**Ta (bcc): adjusting pressure to reach a required lattice parameter a**

In this example, runs with PBEsol in Quantum ESPRESSO are made at different settings of pressure until the lattice parameter a of Ta (bcc) lies within 0.01 Å of 3.28 Å. For this question, the available settings are 0, 4, 8 and 12 GPa only.

We begin at 8 GPa, which yields 3.24 Å. So far the value is too low. It is known that pressure usually shortens the lattice parameters. The search therefore moves to 4 GPa, with the result 3.26 Å. From a linear estimate based on the last two runs, the target should be reached at roughly 0.0 GPa. The nearest available setting is 0 GPa, so the next run is made there. It gives 3.28 Å. This meets the target of 3.28 Å within the tolerance. The search is complete.